The aim is to find which of 11 crystals that contain lead has a minimum direct gap of 1.103 eV, to within 0.050 eV. The minimum direct gap is calculated for one candidate at a time with PBE+U in Quantum ESPRESSO. Prior to these calculations, all structures had been relaxed using PBE. The mean atomic mass is already known for every candidate and is listed below.

```json
[
  {"candidate": "TiSnPb2O6", "structure": "P4/mmm", "mean atomic mass (u)": 67.7},
  {"candidate": "HfPbO3", "structure": "cubic perovskite", "mean atomic mass (u)": 86.7},
  {"candidate": "SrTi2PbO6", "structure": "Pmm2", "mean atomic mass (u)": 48.7},
  {"candidate": "SrTi2PbO6", "structure": "P4/mmm", "mean atomic mass (u)": 48.7},
  {"candidate": "Cu2PbO2", "structure": "C2/c", "mean atomic mass (u)": 73.3},
  {"candidate": "SrTi2PbO6", "structure": "I-42m", "mean atomic mass (u)": 48.7},
  {"candidate": "CuPbOF", "structure": "P4/nmm", "mean atomic mass (u)": 76.4},
  {"candidate": "TiSnPb2O6", "structure": "R3m", "mean atomic mass (u)": 67.7},
  {"candidate": "TiSnPb2O6", "structure": "P4mm", "mean atomic mass (u)": 67.7},
  {"candidate": "SnPbO3", "structure": "cubic perovskite", "mean atomic mass (u)": 74.8},
  {"candidate": "PbTiO3", "structure": "cubic perovskite", "mean atomic mass (u)": 60.6}
]
```

For crystals that contain lead, previous results indicate that the minimum direct gap is mostly smaller where the mean atomic mass is higher, and the search makes use of this.

A first calculation, for Cu2PbO2, returns 1.234 eV.

With the value above the target, a candidate with a higher mean atomic mass is needed, and CuPbOF (76.4 u) gives 1.123 eV.

That matches the target of 1.103 eV to within tolerance, so this crystal is the one sought, found after two runs.